# Finding a chosen bulk modulus among crystals that contain indium

Which of 11 crystals that contain indium has a bulk modulus of 39.4 GPa, within 4.0 GPa? The bulk modulus is calculated for one candidate at a time. The calculations use SevenNet-0 in SevenNet 0.13.0. The table below shows the mean nearest-neighbour distance for each candidate. These values come from earlier calculations.

| candidate | structure | mean nearest-neighbour distance (Å) |
|---|---|---|
| Ga2InSb3 | Cm | 2.7275 |
| Sc2AlGa4InO12 | P1 | 1.8958 |
| InNiAu2 | I-4m2 | 2.8769 |
| GaIn7N8 | Pmm2 | 2.1327 |
| ScZn4InO7 | P6_3/mmc | 2.0136 |
| GaIn3As2P2 | Fmm2 | 2.4997 |
| InFeO3 | cubic perovskite | 2.0830 |
| AlInCdO4 | Imma | 2.0295 |
| In6As5P | Cm | 2.6331 |
| In6AsP5 | C222 | 2.5839 |
| Sc6InN7 | C2/m | 2.2430 |

Earlier results cover crystals that contain indium. In them, the bulk modulus is mostly lower where the mean nearest-neighbour distance is larger. This helps decide which candidate to try. Start with GaIn7N8. The calculation gives 118.5 GPa. Too high. The next candidate needs a larger mean nearest-neighbour distance. That is In6As5P, at 2.6331 Å. Its result is 43.4 GPa. This crystal meets the target of 39.4 GPa. The search is complete.